## Biaxial strain in the (001) plane as a control on the volume per atom of Ba4Zr3HfO12 (Im-3m)

We ask at which biaxial strain in the (001) plane the volume per atom of Ba4Zr3HfO12 (Im-3m) reaches 14.988 Å³, within 0.040 Å³, and answer this with calculations using PET-OMAD-S in UPET 0.3.1. Runs are available at -2, -1, 0, +1 and +2 % and at no other settings.

At 0 %, the first calculation yields 14.558 Å³. The current result is too low, and stretching a crystal usually gives it more volume. The next run therefore uses +1 % and yields 14.777 Å³. A straight line through the last two runs reaches the target at about +2.0 %. The nearest available setting is +2 %, and it gives 15.003 Å³. With this result inside the tolerance, the search concludes.